The aim was an in-plane stress of -2.686 GPa for ScInO3 (R-3), with a tolerance of 0.300 GPa, reached by varying the biaxial strain in the (0001) plane. All runs were done in VASP 6.6.1 at the PBEsol level. Runs were available for -1, -0.5, +0.5 and +1 %, and only for these.

The run at +0.5 % came first and yielded 1.644 GPa. It is known that more stretching needs more tensile stress. With the value too high, -1 % was chosen next and gave -3.419 GPa. With the target between the values at -1 % and +0.5 %, the setting -0.5 % was chosen from between them. It gave -1.687 GPa. The closest result was -3.419 GPa, obtained with -1 %. No setting fell within the tolerance: the neighbouring settings -1 % and -0.5 % gave results on either side of -2.686 GPa, and a straight line between them reached it at about -0.79 %.